The aim is to find a crystal among 9 crystals of space group I4_1/amd that contain oxygen whose band gap is 1.646 eV, accurate to 0.200 eV. Candidates are run one at a time with WC in FLEUR MaX-R8.1. Before these calculations, all structures had been relaxed using PBEsol.

We already have the mean atomic mass for all the candidates. It is given in the table below.

```
candidate	mean atomic mass (u)
HfSiO4	45.1
GeO2	34.9
IrO2	74.7
LiInO2	38.4
SnSiO4	35.1
SiO2	20.0
NbO2	41.6
SnO2	50.2
ZrO2	41.1
```

In earlier work on crystals of space group I4_1/amd that contain oxygen, the band gap has generally been smaller where the mean atomic mass is higher, so we pick candidates with that in mind.

1. The first candidate is IrO2, and its band gap comes out as 0.000 eV.
2. Since the value is too low, a crystal with a lower mean atomic mass comes next. That is SnO2, at 50.2 u, and it yields 1.522 eV.

That matches the target of 1.646 eV, and the search stops after two runs.